Finding the right strain along [0001] under uniaxial stress for a chosen volume per atom in Ti2GeC (P6_3/mmc)

The question here is which strain along [0001] under uniaxial stress brings the volume per atom of Ti2GeC (P6_3/mmc) to 13.42 Å³, within 0.01 Å³. We answer it with PET-OMat-S calculations in UPET 0.3.1. Runs are possible at -2.25, -1.5, -0.75 and 0 %, and at no other settings.

We start at 0 % and get 13.44 Å³. Physics gives a clear hint here, since stretching a crystal usually gives it more volume. As the value so far is too high, the next step is −1.5 %, which yields 13.32 Å³. The target sits between what −1.5 % and 0 % gave, so the next run goes in between, at −0.75 %, and yields 13.38 Å³. No setting hits the target. The target of 13.42 Å³ lies between the results for −0.75 % and 0 %, two neighbouring settings, yet neither comes within the tolerance. The closest is 0 %, at 13.44 Å³. A straight line between the two results would reach the target at about −0.25 %.

Here is the full list of runs, set out in the order in which they were made.

```
strain (%)  volume per atom (Å³)
0                          13.44
−1.5                       13.32
−0.75                      13.38
```